How the volume per atom of NbPCl (P-6m2) depends on pressure: status of the search

My target is a volume per atom of 16.865 Å³ for NbPCl (P-6m2), with a tolerance of 0.080 Å³. I vary the pressure and calculate each setting with PBE+D3(BJ) in GPAW. I can only run calculations at the following settings: 0, 1.5, 3 and 6 GPa.

At 0 GPa I get 18.387 Å³. The value so far was too high. Since pressure lowers the volume per atom, I moved to 3 GPa, on the side this points to, and obtained 17.505 Å³. A straight line through the last two runs reaches the target at about 5.2 GPa. The nearest available setting is 6 GPa, which gives 16.863 Å³. Since this is within the tolerance, no further runs were needed.